At which strain along [11-20] under uniaxial stress does the volume per atom of LiNO3 (R-3c) come to 9.57 Å³, within 0.01 Å³? This is determined with PBEsol in VASP. The accessible settings are limited to 0, +0.75, +1.5 and +2.25 %.

At +0.75 %, the first run yields 9.49 Å³.

The result is too low. It is known that stretching a crystal usually gives it more volume, which points to +2.25 %. The run at +2.25 % gives 9.57 Å³. At +2.25 %, the result of 9.57 Å³ meets the target. The search took two runs.